This brief seeks the thickness of a film with (010) faces that brings the electron affinity of Cd3HgTe4 (Cm) to 3.807 eV within 0.030 eV, using PBEsol in Quantum ESPRESSO. No settings other than 4.6, 6.9, 9.2 and 11.5 Å are available for calculation.

The search starts at 11.5 Å, which gives 4.075 eV.

The search began at one end of the range, where the value came out too high. Moving to the only side left, 6.9 Å gives 3.788 eV.

That meets the target of 3.807 eV within the tolerance, and the search stops after two runs.